Searching crystals of space group P-4m2 for a target shear modulus

To find which of 11 crystals of space group P-4m2 reaches a shear modulus of 166.5 GPa within 2.0 GPa, calculations with PET-OMAD-S in UPET are made candidate by candidate. Earlier calculations provide the volume per atom for every candidate, as collected in the following table.

```
candidate   volume per atom (Å³)
In6BiSb5                  35.084
Li2ZnCdAs2                18.524
Na2MgZnAs2                21.194
Ti2ZnCuSi4                13.553
ZnBeTe2                   24.963
MgZnS2                    20.845
LuYPt2Sb2                 22.853
HfTiNi2Sn2                17.646
AlBAs2                    18.045
AlBN2                      8.067
AlBP2                     15.673
```

Since earlier results for crystals of space group P-4m2 show a larger volume per atom mostly going with a lower shear modulus, the candidates are chosen accordingly.

For MgZnS2, the first candidate, the result is 23.0 GPa. Next, because the value is too low, comes AlBN2, whose volume per atom of 8.067 Å³ is smaller. Its result is 166.5 GPa. Since this is within the tolerance of the target value, this crystal is the one that was looked for, found after two runs.